For SmMn2Si2 (I4/mmm), the biaxial strain in the (001) plane is varied until the volume per atom reaches 15.6 Å³, within 0.1 Å³. Each value comes from MACE-MPA-0 in MACE 0.3.16. Runs are only possible at the settings -3, -2, -1 and 0 %.

We start at 0 % and obtain 16.3 Å³. The current result is too high, and stretching a crystal usually gives it more volume. The search therefore moves to −2 % and obtains 15.9 Å³. The last two runs, joined by a straight line, point to about −3.5 %. The closest setting we can use is −3 %, giving 15.7 Å³. This matches the target of 15.6 Å³ within tolerance. The search stops after three runs.

Below is the full list of runs described above, in chronological order.

| strain (%) | volume per atom (Å³) |
|---|---|
| 0 | 16.3 |
| −2 | 15.9 |
| −3 | 15.7 |